Density of YSc3In2N6 (Amm2) as a function of biaxial strain in the (001) plane

The biaxial strain in the (001) plane at which YSc3In2N6 (Amm2) attains a density of 5.96 g/cm³, within 0.01 g/cm³, is sought through calculations with r2SCAN in VASP 6.6.1. The runs are restricted to -3.6, -2.4, -1.2 and 0 %.

Run one, at -1.2 %, gives 6.05 g/cm³.

The result is too high, and because stretching a crystal usually lowers its density, the correction points toward 0 %. The run there gives 5.96 g/cm³. This is within the tolerance of the target, and the search ends.